A density of 7.07 g/cm³, within 0.03 g/cm³, was sought for SrAl2PbO6 (P4/mmm) by varying the pressure. All runs were performed with PET-OMAD-S in UPET. The settings available for the runs are limited to 0, 4, 8, 12 and 16 GPa.

The search was begun at 0 GPa, where 6.87 g/cm³ was obtained. Because pressure raises the density, a value that is too low indicates on which side the next setting should lie. Accordingly, 8 GPa was tried, with a result of 7.25 g/cm³. A linear estimate from the last two runs places the target near 4.2 GPa. The run was made at 4 GPa, the closest setting available, and gave 7.07 g/cm³. With this, the target was reached to within the tolerance after three runs in total.